Using GLLB-SC in GPAW 26.7.0, we searched for the pressure giving a band gap of 10.650 eV for K3NaS2O8 (P-3m1), to within 0.040 eV. Before these calculations, the crystal structures were relaxed with PBEsol. The available runs covered 0, 2.5, 5 and 7.5 GPa and no other settings.

Starting at 0 GPa, we obtained 10.032 eV. With the first run at one end of the range and its value too low, the remaining settings all lay on one side. We ran 5 GPa next and obtained 10.565 eV. Moving further in the same direction, we ran at 7.5 GPa and obtained 10.768 eV. Between the neighbouring settings 5 GPa and 7.5 GPa the result passed the target of 10.650 eV, but both values were outside the tolerance. We therefore recorded 5 GPa, whose value of 10.565 eV was closest, and noted that a straight line between the two results reached the target at about 6.0 GPa.